**Finding a crystal with a chosen volume per atom among crystals of space group C2/m that contain oxygen**

Out of 14 crystals of space group C2/m that contain oxygen, the goal is one with a volume per atom of 10.2 Å³, within 0.2 Å³. Candidates are calculated one after another with r2SCAN in VASP. The table below gives the known mean atomic mass of each candidate.

```
candidate   mean atomic mass (u)
Lu2Si2O7                   47.10
Na3TiCo2O6                 27.56
Sc2Ge2O7                   31.56
Sr2HfRuO6                  55.08
Al2O3                      20.39
Zn2As2O7                   35.69
Hf2N2O                     80.20
Ba2PbBiO6                  78.68
Ga4GeO8                    36.89
Si2GeSnO8                  31.29
GeO2                       34.88
TiRuBi2O6                  66.29
V2Cd2O7                    39.88
Ca2PtRhO6                  47.41
```

Earlier results for crystals of space group C2/m that contain oxygen show that those with a higher mean atomic mass mostly have a larger volume per atom. That is a useful guide when choosing the next candidate.

1. The calculation for Al2O3, the first candidate, gives 9.4 Å³.
2. Too low. A higher mean atomic mass should help, so Na3TiCo2O6 is next, with a mean atomic mass of 27.56 u, and it gives 10.3 Å³.

So this crystal is the one, found after two runs.